Choosing the strain along [0001] under uniaxial stress for a target band gap in Al2O3 (R-3c)

This section looks for the strain along [0001] under uniaxial stress that brings the band gap of Al2O3 (R-3c) to 6.08 eV within 0.01 eV. Each run is a PBE calculation in FLEUR MaX-R8.1. Before running these calculations, we relaxed all structures with PBEsol. Calculations are limited to this set: -3, -2, -1 and 0 %.

The first setting is 0 %, which gives 6.13 eV. The first run used the setting at one end of the range, and its result was already too high. That leaves only the settings on one side, so the next run uses -1 %, which gives 6.11 eV.

Still short of the target, though moving the right way. At -2 %, further along, the result is 6.07 eV. This is within the tolerance of the target, so the search stops here. For the record, interpolation between runs gives about -1.75 % for exactly 6.08 eV.